### Finding the right biaxial strain in the (11-20) plane for a chosen density in SrRu2O6 (P-31m)

The aim is to find the biaxial strain in the (11-20) plane that gives SrRu2O6 (P-31m) a density of 5.334 g/cm³, within 0.006 g/cm³. This is worked out with a series of calculations using PET-OMAD-S+D3(BJ) in UPET. Runs are possible at -0.75, 0, +0.75 and +1.5 %, and at no other settings.

The search opens at 0 %, with a result of 5.421 g/cm³. With the current value too high, we can use a simple physical fact. Stretching a crystal usually lowers its density. Following this, the search moves to +0.75 % and obtains 5.379 g/cm³. Drawing a straight line through the last two results puts the target near +1.55 %. We take +1.5 %, the closest setting on offer, and get 5.337 g/cm³. With this result inside the tolerance, the search is complete after three runs.